Selecting from crystals that contain tellurium by effective hole mass

The aim is to find, among 9 crystals that contain tellurium, a crystal whose effective hole mass is within 0.03 mₑ of 0.50 mₑ. Each candidate is calculated in turn with r2SCAN in GPAW. Before the calculations, each structure was relaxed with PBE+D3(BJ).

The table lists the band gap of each candidate from previous calculations.

| candidate | structure | band gap (eV) |
|---|---|---|
| Cr2SiGeTe6 | R3 | 0.4 |
| InTe | R3m | 0.5 |
| MoTeSe | R3m | 0.7 |
| W3MoTe4Se4 | Pmm2 | 0.8 |
| MoTeSe | P6_3mc | 0.7 |
| HgTe | P3_221 | 0.6 |
| BiSbTeSe2 | R3m | 0.6 |
| Al2TeSe | R3m | 1.1 |
| Al3Ga5Te8 | P3m1 | 0.6 |

For crystals that contain tellurium, earlier results indicate that the effective hole mass is mostly larger where the band gap is larger. This guides the choice. The first candidate, MoTeSe (P6_3mc), gives 1.01 mₑ. Being too high, the result calls for a smaller band gap. Cr2SiGeTe6, with 0.4 eV, gives 0.52 mₑ. This crystal matches the target of 0.50 mₑ within tolerance and is the one sought, found after two runs.